## Finding the share of La replaced by Y that gives La2TaNbO8 (C2) the wanted lattice parameter a

We look for the share of La replaced by Y that brings the lattice parameter a of La2TaNbO8 (C2) to 7.1686 Å, to within 0.0100 Å, calculating with PBEsol in CP2K 2026.2. The settings available for the runs were 0, 25, 50, 75 and 100 %, and no others.

The first run, at 50 %, gives 7.0916 Å. Since the value is too low and one run leaves the direction open, we add a run at 0 %, giving 7.2204 Å.

The straight line through the last two points meets the target at roughly 20 %. At 25 %, the closest available setting, the result is 7.1666 Å. With this result inside the tolerance, we can stop the search.